### Matching a required band gap within crystals of space group Imm2

For 10 crystals of space group Imm2 I look for a band gap of 0.224 eV, allowing 0.040 eV. The band gap is calculated in PySCF with PBE, one candidate after another.

For every candidate I already have the mean atomic mass, as the following table shows.

<table>
<tr><th>candidate</th><th>mean atomic mass (u)</th></tr>
<tr><td>B3SbAs2</td><td>50.67</td></tr>
<tr><td>Nb2AsP</td><td>72.93</td></tr>
<tr><td>Cd3TeSeS</td><td>95.98</td></tr>
<tr><td>Al3Sb2As</td><td>66.56</td></tr>
<tr><td>Cs2SnI4Br2</td><td>116.88</td></tr>
<tr><td>AlB4Sb2As3</td><td>53.85</td></tr>
<tr><td>Al2GaAsP2</td><td>43.43</td></tr>
<tr><td>SnPb4Te3SeS</td><td>144.13</td></tr>
<tr><td>SnPb4Te4Se</td><td>153.69</td></tr>
<tr><td>Ta2AsP</td><td>116.95</td></tr>
</table>

In earlier results for crystals of space group Imm2, crystals with a higher mean atomic mass mostly had a smaller band gap. I rely on this when picking the next candidate.

For Ta2AsP, the first candidate, the result is 0.000 eV. Since the result lies below the target, I choose a candidate with a lower mean atomic mass. It is Cd3TeSeS (95.98 u), and the result is 0.442 eV. A linear estimate from the last two results places the target near a mean atomic mass of 106.32 u. The closest remaining candidate is Cs2SnI4Br2 (116.88 u). It gives 0.422 eV. The search ends without a match. From the results so far and the rule that guided the search, the wanted crystal should have a mean atomic mass between 116.88 u and 116.95 u, but none of the untried candidates falls in that range. The closest result was that of Cs2SnI4Br2, at 0.422 eV.